### Screening crystals that contain gallium for a chosen elastic constant C33

Runs with MACE-MPA-0 in MACE are used to find a crystal with an elastic constant C33 of 136.4 GPa, within 10.0 GPa. There are 16 crystals that contain gallium to choose from, and they are calculated one at a time. The following table gives the volume per atom of each candidate. The values come from earlier calculations.

```
candidate     structure  volume per atom (Å³)
Ga2In5N7            R3m                 14.89
Al2Ga2Cu7         P-6m2                 13.63
Zn3GaAu3Sb          R3m                 18.98
Ga3InSb4           P3m1                 31.30
Ga3Ge2           P4/mbm                 19.68
Ga3Sb2As          I-4m2                 27.75
YSc2GaN4           R-3m                 11.82
MgAl3GaCdO8         R3m                 10.55
HfGaNi2As          I4mm                 14.71
GaAgHg2Te4        I-42m                 34.57
Ga2Fe3Mo3C2       P-4m2                 12.36
Ga2O3              R-3c                  9.96
Ti2GaCu          I4/mmm                 15.16
Sc4GaIn           P-6m2                 22.08
LuGaO3               R3                 12.15
Al2Ga3Sb3As2        R3m                 27.24
```

For crystals that contain gallium, earlier results link volume per atom and elastic constant C33. A higher value of one mostly comes with a lower value of the other. The choice of candidates follows this.

The first candidate is GaAgHg2Te4. Its elastic constant C33 comes out as 42.9 GPa. The result is too low. So the search turns to a smaller volume per atom. The choice is Ga3Sb2As, at 27.75 Å³. Its result is 73.9 GPa. A linear estimate gives about 14.00 Å³ for the volume per atom. Among the remaining crystals, Al2Ga2Cu7 at 13.63 Å³ is nearest. It gives 220.3 GPa. The last two results define a straight line. It reaches the target at a volume per atom of about 21.72 Å³. Sc4GaIn is nearest among those left, at 22.08 Å³, and it gives 129.7 GPa. The result for Sc4GaIn is 129.7 GPa. This meets the target.